Task: find the biaxial strain in the (11-20) plane at which ZnSiN2 (P3m1) has a minimum direct gap of 1.803 eV ± 0.020 eV, using HSE06@PBE in GPAW. Before the property calculations, each structure was relaxed with PBE. Only 0, +1, +2 and +3 % are available as settings for the runs.

We start at +1 % and obtain 1.942 eV.

That is too high, and one run does not show which way to go, so a second run follows at 0 %: 2.071 eV.

A linear estimate based on the last two runs gives about +2.1 %. The closest setting available is +2 %, with 1.804 eV.

That meets the target 1.803 eV within the tolerance. Search complete after three runs.